## A target change in volume per atom in antimony-doped crystals that contain germanium

Which of these 14 antimony-doped crystals that contain germanium has a change in volume per atom of 1.57 %, within 0.20 %? We'll check them one by one, using MACE-MPA-0 in MACE 0.3.16. Here is what earlier calculations give for the distance to the site's neighbours of each candidate.

```
candidate  crystal structure                                                             defect  mean distance to neighbours (Å)
Fe3Ge                  Fm-3m                                         Sb-doped, cell of 32 atoms                            2.567
GeSn5                     Cm                                         Sb-doped, cell of 24 atoms                            2.878
SiGe2                   F222  Sb-doped, −1% biaxial strain in the (110) plane, cell of 30 atoms                            2.628
Si7Ge5N16                 P1                                         Sb-doped, cell of 28 atoms                            1.996
SiGeO4               P-42_1m                                         Sb-doped, cell of 24 atoms                            2.001
Si3Ge3Sn2                 Cm                                         Sb-doped, cell of 32 atoms                            2.666
SiGe                    Imm2                                         Sb-doped, cell of 32 atoms                            2.625
Si9Ge                    R3m                                         Sb-doped, cell of 40 atoms                            2.574
Al6Ge5                  R-3c                                         Sb-doped, cell of 66 atoms                            2.835
HfGe2SnO8                I-4                                         Sb-doped, cell of 48 atoms                            1.981
GeSn3O8                 Cmmm                                         Sb-doped, cell of 24 atoms                            2.046
SiGeSn2                 P3m1                                         Sb-doped, cell of 32 atoms                            2.775
SiGe3O8                 Cmmm                                         Sb-doped, cell of 24 atoms                            2.002
GeNi2O4               spinel                                         Sb-doped, cell of 28 atoms                            1.951
```

We look at earlier results for antimony-doped crystals that contain germanium. Those with a larger distance to the site's neighbours mostly show a smaller change in volume per atom. So we choose with that in mind. Let's begin with Sb-doped Si9Ge. We get 1.04 %. Too low. So next we want a smaller distance to the site's neighbours. That's Sb-doped Fe3Ge, at 2.567 Å. It gives 1.70 %. So this is the crystal we were looking for.